Finding the biaxial strain in the (111) plane that gives NiSi2 (fluorite) the wanted volume per atom

Here's the question: at which biaxial strain in the (111) plane does the volume per atom of NiSi2 (fluorite) reach 13.668 Å³, to within 0.040 Å³? We answer it with PBE calculations in the unnamed plane-wave code. Here the choice is fixed in advance: a run is possible at -1.5, 0, +1.5 and +3 % and at no other setting.

Starting with 0 %, the result is 13.445 Å³. Here is the reasoning. The value is too low, and stretching a crystal usually gives it more volume. Following that, we pick +1.5 % and get 13.684 Å³. So we are within the tolerance of the target and can stop here.